Among 9 crystals that contain tin, we searched for one with a shear modulus of 26.9 GPa, within 3.0 GPa, calculating one candidate at a time with SevenNet 0.13.0 at the SevenNet-l3i5 level. The following table collects the formation energies of the candidates, which are known from earlier calculations.

```
candidate	structure	formation energy (eV/atom)
Hf2SiSnO8	Pmmm	-2.6670
Cu2HgSnSe4	I-4	-0.2793
ZrHf2SnO8	Cmmm	-2.9873
Mg2GeSnSe6	R3	-0.5468
TiSnPb2O6	Amm2	-1.8418
KSn2BiO6	Amm2	-1.5104
Ba2Ti4SnPbO12	Amm2	-2.7114
Si2Ge3Sn2C	Cmm2	0.2424
La3SnO	Pm-3m	-1.5546
```

In earlier results for crystals that contain tin, crystals with a higher formation energy mostly had a lower shear modulus, which guides the selection here.

We began with KSn2BiO6, whose shear modulus comes out as 66.8 GPa. As the result is too high, Si2Ge3Sn2C was taken next because of its higher formation energy, 0.2424 eV/atom, and it gives 25.4 GPa. With this result, the search has found the crystal it was looking for, after two runs.